I looked for the pressure at which the volume per atom of Hf2TiMoO8 (Pmm2) hits 9.65 Å³ (tolerance 0.03 Å³), using LDA in VASP 6.6.1. Runs are only available at 0, 4, 8 and 16 GPa.

At 0 GPa the result is 9.98 Å³.

Since pressure lowers the volume per atom and the value so far is too high, 8 GPa is the next setting to try. It gives 9.66 Å³.

That is close enough, so the search stops after two runs.